For HfS2 (CdI2 type), we look for the number of layers at which the electron affinity equals 5.519 eV within 0.007 eV. Each run uses LDA in GPAW 26.7.0. Our calculations admit no settings other than 1, 2, 3 and 5 layers.

The first run, at 1 layer, gives 5.412 eV. The search begins at one end of the available settings. The result lies below the target, which points the search inward. The run with 2 layers follows and gives 5.481 eV. The last step goes the right way but not far enough, so we move on to 3 layers. It gives 5.516 eV. This lies within the tolerance, and the search ends after three runs.